There are 13 candidates, all crystals that contain iodine. The goal is a band gap of 1.43 eV, with a tolerance of 0.07 eV. Calculations use PBEsol in GPAW, one crystal at a time.

Each candidate has a formation energy from earlier calculations. These are listed below.

\begin{tabular}{lrr}
\hline
candidate & structure & formation energy (eV/atom) \\
\hline
Cs2GeSnI6 & Fm-3m & -1.09 \\
Cs2LiGaI6 & P4/mmm & -1.19 \\
Rb2CdI4 & I4/mmm & -1.25 \\
CaCdAsI & P-6m2 & -0.62 \\
Cs4ZrHfI8Br4 & C2/m & -1.60 \\
Ba2MgI2Cl4 & I4/mmm & -2.09 \\
TaCu3As2I2 & Cmm2 & -0.08 \\
Cs2CuBiI6 & P4/mmm & -0.95 \\
Cs2Pb2IBr5 & Cmmm & -1.37 \\
CsPbI2Br & P4/mmm & -1.25 \\
Hf2Si2PI & P4mm & -0.72 \\
Cu2ICl & P3m1 & -0.30 \\
In3IO4 & P4/mmm & -1.20 \\
\hline
\end{tabular}

For crystals that contain iodine, formation energy and band gap tend to move in opposite directions. Earlier results show a higher formation energy mostly paired with a smaller band gap. This steers the choice. The first candidate is Cs2GeSnI6. Its band gap comes out at 0.18 eV. That is too low. The next candidate has a lower formation energy: Cs4ZrHfI8Br4, at -1.60 eV/atom. It gives 1.72 eV. The linear estimate calls for a formation energy near -1.50 eV/atom. The closest remaining candidate is Cs2Pb2IBr5, with -1.37 eV/atom. The result is 1.40 eV. This crystal meets the target of 1.43 eV. The search stops.